## Locating a prescribed band gap among crystals of space group P2/m that contain oxygen

Which of 9 crystals of space group P2/m that contain oxygen has a band gap of 2.293 eV, to within 0.100 eV? To answer this, candidates are calculated one after another with PBE, using VASP 6.6.1. Prior to these calculations, the crystal structures had been relaxed with PBEsol. The mean atomic mass of each candidate is already known and is listed in the following table.

| candidate | mean atomic mass (u) |
|---|---|
| Nb2O5 | 38.0 |
| InCu7O4 | 52.0 |
| Zr3TiO8 | 37.5 |
| TiTa3O8 | 59.9 |
| InAg7O4 | 77.8 |
| TiRu3O8 | 39.9 |
| Hf3SiO8 | 57.6 |
| Si2GeSnO8 | 31.3 |
| BaSrP4O12 | 30.0 |

For crystals of space group P2/m that contain oxygen, a higher mean atomic mass has mostly been accompanied by a smaller band gap in earlier results. This relation is used to direct the search.

The search started from InCu7O4, for which the calculated band gap is 0.000 eV.

The last result is too low, so a crystal with a lower mean atomic mass was taken next: Si2GeSnO8, with a mean atomic mass of 31.3 u. It gave 2.469 eV.

As the value is too high, the search moved to a higher mean atomic mass, taking Zr3TiO8 (37.5 u). The outcome was 2.337 eV.

As this agrees with the target of 2.293 eV, the crystal in question is the one sought, found after three runs.